## The thickness of a film with (001) faces that gives CaSe (rock salt) a chosen band gap

For CaSe (rock salt), the band gap depends on thickness of a film with (001) faces. The aim is a value of 2.276 eV, within 0.010 eV. The calculations are done with PBE in FLEUR MaX-R8.1. Before these calculations, the structures were relaxed. The method for that step was r2SCAN. The settings at which a calculation may be performed are restricted to 5.9, 8.8, 11.8 and 14.7 Å.

Start at 11.8 Å. The result is 2.221 eV. This is too low. One run does not show which way to go. So the second run is at 8.8 Å. It gives 2.278 eV. This result is within the tolerance. In total the search used two runs.